## Zr2Nb2MoC5 (R-3m): adjusting biaxial strain in the (11-20) plane to reach a set volume per atom

At what biaxial strain in the (11-20) plane does Zr2Nb2MoC5 (R-3m) have a volume per atom of 11.50 Å³, within 0.04 Å³? PBE runs in VASP are used to find out. At -1.5, 0, +1.5 and +3 % a run is possible, and at no other setting.

A first calculation at 0 % returns 11.75 Å³.

The value so far is too high. Since stretching a crystal usually gives it more volume, the next setting is −1.5 %. It gives 11.51 Å³.

With 11.51 Å³, the run at −1.5 % meets the target. This took two runs in all.